We look for a bulk modulus of 56.1 GPa, within 4.0 GPa, among 8 crystals of space group I-42m, calculating one candidate at a time with PBE in CP2K. Here is the formation energy of each candidate, as found in earlier calculations.

```
candidate	formation energy (eV/atom)
Mg4TeSe2S	-1.1407
Al4SbAs2P	-0.4463
Ga4SbAs2P	-0.3175
GaCd2CuS4	-0.6223
Al2GaInSb4	-0.1662
BaSrHf2O6	-3.4201
In4SbAs2P	-0.2141
BaSrZr2O6	-3.2862
```

For crystals of space group I-42m, earlier results suggest that the bulk modulus is mostly lower when the formation energy is higher. We let this guide the search. Candidate one is GaCd2CuS4, and its bulk modulus is 60.6 GPa. Too high. We pick a crystal with a higher formation energy, Al4SbAs2P (-0.4463 eV/atom), and get 64.5 GPa. This is a step in the wrong direction: Al4SbAs2P breaks the rule of thumb. More than formation energy matters here, and we keep looking. Since the value is too high, the next candidate has a higher formation energy: In4SbAs2P with -0.2141 eV/atom, giving 47.3 GPa. A straight line through the last two results puts the target at a formation energy of about -0.3329 eV/atom. Of the crystals left, Ga4SbAs2P (-0.3175 eV/atom) comes nearest, and it gives 58.3 GPa. So this is the crystal we wanted, found after four runs.